# Searching among crystals that contain calcium for a chosen formation energy

We look for a crystal with a formation energy of −1.55 eV/atom, within 0.10 eV/atom, among 11 crystals that contain calcium. Each candidate is calculated separately with PBEsol, using VASP. For each candidate, the mean nearest-neighbour distance has been computed before. The following table lists these values.

| candidate | structure | mean nearest-neighbour distance (Å) |
|---|---|---|
| CaSnPbCl6 | P312 | 2.77 |
| CaMgW2O8 | I-4 | 1.89 |
| CaPbSe2 | R-3m | 2.98 |
| Rb2CaZnF6 | P4/mmm | 2.25 |
| CaLi2Ta2O7 | I4/mmm | 2.02 |
| Ca6SiGeO2 | Imm2 | 2.49 |
| Ca2PBr | P-6m2 | 2.85 |
| Ca2FeMoSi2 | P-4m2 | 2.64 |
| Ca3MgCdO5 | Imm2 | 2.28 |
| CaTi2Sn2 | P4/nmm | 2.88 |
| CaHf2PbO6 | Pmm2 | 2.11 |

In earlier results for crystals that contain calcium, candidates with a larger mean nearest-neighbour distance have mostly had a higher formation energy. This is used here to narrow the choice.

The search starts with CaTi2Sn2. Its calculated formation energy is −0.10 eV/atom. The value is above the target. The next candidate therefore has a smaller mean nearest-neighbour distance: Rb2CaZnF6, at 2.25 Å, gives −3.00 eV/atom. A straight line through the last two results puts the target at a mean nearest-neighbour distance of about 2.56 Å. Of the candidates left, Ca6SiGeO2 (2.49 Å) comes nearest, and it gave −1.60 eV/atom. This is the crystal the search was looking for, so no further candidates need to be checked.